Search for a target ionisation energy among films that contain lanthanum

Question: which of the 12 films that contain lanthanum has an ionisation energy of 4.91 eV, within 0.10 eV? I calculate the ionisation energy with PBE in VASP, one candidate at a time. From earlier calculations I already have the band gap of each candidate:

```
candidate	crystal structure	film	band gap (eV)
La4S5O(010)	Cm	6.4 Å	2.115
LaLuO3(100)	Pnma	12.0 Å	3.181
LaAgO2(11-20)	P6_3/mmc	3.8 Å	2.733
LaYSb2(11-20)	R-3m	4.5 Å	0.688
CsLaNF(11-20)	R3m	7.7 Å	0.721
La2ZnP2Te(11-20)	P-6m2	6.9 Å	0.776
LaCl3(0001)	P6_3/m	8.8 Å	3.649
La4Y2O9(001)	C2/m	8.8 Å	3.460
LaNbO4(001)	I4_1/a	14.7 Å	3.929
LaTaO4(010)	Cmc2_1	7.5 Å	3.255
LaAgSO(100)	P4/nmm	8.2 Å	1.374
RbKLa2Te4(010)	C2/m	7.1 Å	1.236
```

For films that contain lanthanum, earlier results suggest that the ionisation energy is mostly higher where the band gap is larger. I pick candidates on that basis.

1. I start with LaYSb2(11-20): 4.15 eV.
2. The result is too low. Next is LaAgSO(100), with a band gap of 1.374 eV, which is larger. It gives 4.09 eV.
3. The result for LaAgSO(100) moved away from the target, against the rule of thumb, so band gap is not all that counts. I carry on. Since the value is too low, I pick La4S5O(010), whose band gap is larger at 2.115 eV. Result: 4.57 eV.
4. The linear estimate from the last two results is a band gap of roughly 2.640 eV. The closest remaining candidate is LaAgO2(11-20), at 2.733 eV. Result: 4.72 eV.
5. Taking the last two results as a straight line, the target lies at a band gap near 3.516 eV, so I calculate La4Y2O9(001) (3.460 eV) next: 4.92 eV.

This is the crystal I was looking for, and the search ends after five runs.